Here we search for the biaxial strain in the (001) plane that brings the band gap of Al6PN5 (Cm) to 0.42 eV, to within 0.01 eV. Each trial is a calculation with PBE in VASP 6.6.1. Only -3, -2, -1 and 0 % are available as settings for the runs, and any answer must be chosen from among them.

A first run at -3 % gives us 0.30 eV. Since the first run sat at the edge of the available settings and its value was too low, all remaining candidates lie on one side. Of these, -2 % comes next, and it gives 0.41 eV. That result is close enough to the target, 0.42 eV, and the search ends after two runs.